### Matching the volume per atom of Mg2AlCuSe4 (I-42m) to a goal through the biaxial strain in the (100) plane

Using AM05 in VASP, we look for the biaxial strain in the (100) plane that brings the volume per atom of Mg2AlCuSe4 (I-42m) to 23.560 Å³, with a tolerance of 0.050 Å³. The available settings are limited to -3, -1.5, 0, +1.5 and +3 %.

The first run, at 0 %, gives 23.841 Å³. Our current value is too high, and stretching a crystal usually gives it more volume. The search therefore moves to −1.5 %, which gives 23.587 Å³. This lies within the tolerance around the target of 23.560 Å³, and the search stops after two runs.